### Target minimum optical phonon frequency: a search among crystals of space group P-3m1

We are looking among 9 crystals of space group P-3m1 for one with a minimum optical phonon frequency of 41.39 cm⁻¹, give or take 5.00 cm⁻¹. Candidates are calculated one by one with PBEsol in SIESTA.

The table gives the mean atomic mass of each candidate, which is known in advance.

| candidate | mean atomic mass (u) |
|---|---|
| TiMoN2 | 42.96 |
| SrAg2Se2 | 92.26 |
| SrAg2S2 | 73.50 |
| CdAuSn2 | 136.70 |
| YSc2N3 | 36.81 |
| KAu3Se2 | 131.32 |
| SrAg2Te2 | 111.71 |
| Mg3P2 | 26.97 |
| CsKBr2 | 82.95 |

Within crystals of space group P-3m1, the minimum optical phonon frequency is mostly lower when the mean atomic mass is higher, based on earlier results. We lean on that here.

1. The first candidate is TiMoN2, and its minimum optical phonon frequency comes out at 232.21 cm⁻¹.
2. That is too high, so we move to a crystal with a higher mean atomic mass: KAu3Se2, at 131.32 u. It gives 40.60 cm⁻¹.

This crystal fits the requirement, which wraps up the search after two runs.